**Selection by density of states near the Fermi level within a set of crystals that contain iron**

Among 9 crystals that contain iron, the crystal with a density of states near the Fermi level of 0.786 states/eV per atom, within 0.010 states/eV per atom, was searched for by calculating candidates individually with RPBE in VASP.

The table below gives the mean nearest-neighbour distance of every candidate as known from previous calculations.

| candidate | mean nearest-neighbour distance (Å) |
|---|---|
| Fe2Co3Ni3 (P-4m2) | 2.510 |
| FeMoB2 (Pmc2_1) | 2.012 |
| FeNi2Pt (P3m1) | 2.557 |
| LaFe2Ge2 (I4/mmm) | 2.550 |
| LaFe2Si2 (I4/mmm) | 2.482 |
| LaFe2P2 (I4/mmm) | 2.407 |
| SrFeCO2 (P4/mmm) | 2.109 |
| Fe2Co3Pt3 (P-4m2) | 2.629 |
| Fe2Co3Pd3 (P-4m2) | 2.608 |

The selection relied on a trend seen in earlier results for crystals that contain iron, in which a larger mean nearest-neighbour distance usually accompanies a higher density of states near the Fermi level. The initial candidate was SrFeCO2, whose density of states near the Fermi level came out at 0.341 states/eV per atom. To raise the value, a candidate with a larger mean nearest-neighbour distance was selected. LaFe2Ge2, with 2.550 Å, gave 0.842 states/eV per atom. A linear estimate based on the two latest results puts the target near a mean nearest-neighbour distance of 2.501 Å. The nearest remaining candidate is Fe2Co3Ni3, with 2.510 Å, which yielded 0.792 states/eV per atom. This crystal thus satisfies the target of 0.786 states/eV per atom and concludes the search.